### Adjusting biaxial strain in the (001) plane to reach a target mean nearest-neighbour distance in CoNi4Si10 (Immm)

This section reports on a search for the biaxial strain in the (001) plane at which CoNi4Si10 (Immm) attains a mean nearest-neighbour distance of 2.339 Å, with a tolerance of 0.002 Å. All runs use PET-OMat-S in UPET 0.3.1. Runs are possible at -2.4, -1.2, 0, +1.2 and +2.4 % and at no other settings.

The initial run was made at 0 % and produced 2.325 Å.

Because stretching a crystal usually moves its atoms apart, a value that is too low indicates which side of the range to pursue. The run at +1.2 % was chosen on that basis and yields 2.331 Å.

A linear estimate from the last two results places the target at about +2.8 %. The run was made at +2.4 %, the closest setting available, and yielded 2.338 Å.

The search is therefore complete, having required three runs in total.